Biaxial strain in the (100) plane as a handle on the in-plane stress of CoNiGe2 (Pmc2_1)

The goal is an in-plane stress of 0.6 GPa, within 0.1 GPa, for CoNiGe2 (Pmc2_1). The setting to adjust is the biaxial strain in the (100) plane, and each run uses CHGNet 0.3.0 in the chgnet package. For this exercise, the available settings are limited to -2, -1, +1 and +2 %.

We start at -1 % and obtain -0.8 GPa.

So far the result is too low, and it is known that more stretching needs more tensile stress. The search therefore continues with +2 % and obtains 1.3 GPa.

A straight line through the last two runs reaches the target at about +1.0 %. The nearest available setting is +1 %, which gives 0.7 GPa.

The target of 0.6 GPa is now met within the tolerance, and the search is complete.